Task: find which of 12 films that contain iron has a density of states near the Fermi level of 1.191 states/eV per atom, within 0.020 states/eV per atom. The density of states near the Fermi level is calculated for one candidate at a time with PBEsol in VASP 6.6.1.

Table of mean nearest-neighbour distances for all candidates, taken from earlier calculations:

<table>
<tr><th>candidate</th><th>crystal structure</th><th>film</th><th>mean nearest-neighbour distance (Å)</th></tr>
<tr><td>FePt3(111)</td><td>Cu3Au type</td><td>4.5 Å</td><td>2.61</td></tr>
<tr><td>Fe2Ni(001)</td><td>Cmcm</td><td>5.1 Å</td><td>2.41</td></tr>
<tr><td>FeB(001)</td><td>Pnma</td><td>9.9 Å</td><td>1.91</td></tr>
<tr><td>RbFe2As2(101)</td><td>I4/mmm</td><td>3.6 Å</td><td>2.54</td></tr>
<tr><td>FeCoPt(100)</td><td>Imm2</td><td>6.6 Å</td><td>2.45</td></tr>
<tr><td>MnFe2Se3(001)</td><td>–</td><td>8 Å, Fe at the surface</td><td>2.50</td></tr>
<tr><td>Fe2CoNi(110)</td><td>Pmmm</td><td>4.0 Å</td><td>2.33</td></tr>
<tr><td>FeO(101)</td><td>P4_2/mmc</td><td>9.7 Å</td><td>1.86</td></tr>
<tr><td>FeNi2(110)</td><td>Pmmm</td><td>8.1 Å</td><td>2.42</td></tr>
<tr><td>Ga2Fe3B10(010)</td><td>–</td><td>8 Å, Ga at the surface</td><td>1.83</td></tr>
<tr><td>FeCo2WP2(100)</td><td>Pmn2_1</td><td>5.4 Å</td><td>2.22</td></tr>
<tr><td>FeNiPt2(110)</td><td>Pmmm</td><td>4.3 Å</td><td>2.54</td></tr>
</table>

The choice of candidates follows a trend seen earlier for films that contain iron. Where the mean nearest-neighbour distance is larger, the density of states near the Fermi level is mostly higher as well. The search begins with Fe2CoNi(110), for which the result is 1.019 states/eV per atom. Too low. Moving to a larger mean nearest-neighbour distance, FeCoPt(100) (2.45 Å) is calculated and yields 1.066 states/eV per atom. Since the result is below target, RbFe2As2(101) is chosen for its larger mean nearest-neighbour distance of 2.54 Å. It gives 0.634 states/eV per atom. RbFe2As2(101) deviates from the expected trend: its value moved away from the target. Mean nearest-neighbour distance alone does not determine the outcome. Continuing. Since the result is below target, FePt3(111) is chosen for its larger mean nearest-neighbour distance of 2.61 Å. It gives 1.183 states/eV per atom. This is the crystal that was looked for, and the search ends.